The aim is to find the biaxial strain in the (001) plane that gives CrMoSi2 (P2_1) a mean nearest-neighbour distance of 2.408 Å, within 0.001 Å. This is worked out with a series of calculations using MACE-MPA-0 in MACE. The choice is limited to the settings that can actually be calculated, namely -2.4, -1.6, -0.8 and 0 %.

The search opens at 0 %, with a result of 2.411 Å. Physics gives a clear hint here, since stretching a crystal usually moves its atoms apart. As the value so far is too high, the next step is -1.6 %, which yields 2.401 Å.

On a straight line through the last two points, the target sits at about -0.48 %. The closest setting available is -0.8 %, with a result of 2.406 Å. No setting hits the target. The target of 2.408 Å lies between the results for -0.8 % and 0 %, two neighbouring settings, yet neither comes within the tolerance. The closest is -0.8 %, at 2.406 Å. A straight line between the two results would reach the target at about -0.48 %.